The aim was a band gap of 2.34 eV for Al2GaInN4 (I-4), to within 0.01 eV, by adjusting the pressure. The calculations used PBEsol in the unnamed code. Please keep in mind that only 0, 2.5, 5, 7.5 and 10 GPa can be computed. Intermediate settings are not accessible.

At 0 GPa, the calculation gives 2.04 eV. An extreme setting was used first, and the value it produced is too low. The remaining options are all on one side, so the next run is at 2.5 GPa, with the result 2.12 eV. Drawing a straight line through the two most recent points puts the target near 9.4 GPa, so the next run is at 10 GPa, the closest setting available, and it yields 2.34 eV. That is close enough to the target of 2.34 eV, and the search concludes after three runs.

For reference, the table below lists all runs described above, in the order in which they were made.

| pressure (GPa) | band gap (eV) |
|---|---|
| 0 | 2.04 |
| 2.5 | 2.12 |
| 10 | 2.34 |